# Searching among crystals that contain silicon for a given elastic constant C11

The task was to find which of 12 crystals that contain silicon had an elastic constant C11 of 311.67 GPa, within 6.00 GPa. The elastic constant C11 was calculated with SevenNet-l3i5 in SevenNet 0.13.0 for one candidate at a time. Earlier calculations had given the mean nearest-neighbour distance for each candidate, as shown in the following table.

| candidate | structure | mean nearest-neighbour distance (Å) |
|---|---|---|
| NbVSi3C5 | P3m1 | 1.9278 |
| Co3PtSi3Ge | R3 | 2.3660 |
| Ni2Si | antifluorite | 2.3005 |
| NbSi7C8 | R3m | 1.9104 |
| LaFe3Si2 | P6/mmm | 2.4842 |
| Hf3Ti3Si2C4 | P3m1 | 2.2922 |
| MnPtSi | half-Heusler | 2.5480 |
| TaNbSiC | R3m | 2.3266 |
| Cu2HgSiO4 | P-3m1 | 1.9259 |
| Zr5AlSiC3 | R3m | 2.4326 |
| Ni3PtSi8 | P4/mmm | 2.3626 |
| Co3RuSi3Ge | R3 | 2.3301 |

Earlier results showed a trend for crystals that contain silicon: those with a larger mean nearest-neighbour distance mostly had a lower elastic constant C11. This guided which candidate was tried.

First, LaFe3Si2 was calculated, giving an elastic constant C11 of 204.63 GPa.

This was too low, so a crystal with a smaller mean nearest-neighbour distance was chosen next: Hf3Ti3Si2C4, whose mean nearest-neighbour distance was 2.2922 Å. It gave 310.45 GPa.

This met the target: Hf3Ti3Si2C4 gave 310.45 GPa, and two runs had been needed in total.